### Selecting from crystals of three elements by band gap on the k-point mesh

Problem: which of the 10 crystals of three elements has a band gap on the k-point mesh of 3.9 eV, to within 0.2 eV? The band gap on the k-point mesh is calculated with PBE+U in VASP 6.6.1, one candidate at a time. A gap below 0.1 eV counts as zero. The candidates are listed below with their mean atomic mass, which is known beforehand.

<table>
<tr><th>candidate</th><th>mean atomic mass (u)</th></tr>
<tr><td>Eu2Zn5Sb (Cmcm)</td><td>94</td></tr>
<tr><td>NaNiF3 (Pnma)</td><td>28</td></tr>
<tr><td>NaCr3O6 (Cc)</td><td>27</td></tr>
<tr><td>Sr4Mn2O7 (Cmce)</td><td>44</td></tr>
<tr><td>Li5VO4 (Pmn2_1)</td><td>15</td></tr>
<tr><td>Eu3Y2Bi3 (P6_3/mcm)</td><td>158</td></tr>
<tr><td>K3Fe2F9 (P-62c)</td><td>29</td></tr>
<tr><td>Eu2Lu3Si3 (P6_3/mcm)</td><td>114</td></tr>
<tr><td>MnFe2O4 (spinel)</td><td>33</td></tr>
<tr><td>NiOs2O6 (R-3m)</td><td>59</td></tr>
</table>

For crystals of three elements, earlier results show the band gap on the k-point mesh is mostly smaller where the mean atomic mass is higher. That points the way. Starting with NaNiF3, the calculated band gap on the k-point mesh is 5.6 eV. Too high. We therefore take NiOs2O6, whose mean atomic mass is higher (59 u), and obtain 0.0 eV. The linear estimate for the mean atomic mass is about 37 u. The nearest candidate left is MnFe2O4 (33 u), giving 1.3 eV. The value is too low. Moving to a lower mean atomic mass, K3Fe2F9 (29 u) gives 3.9 eV. The result agrees with the target of 3.9 eV within the tolerance, so this is the crystal sought.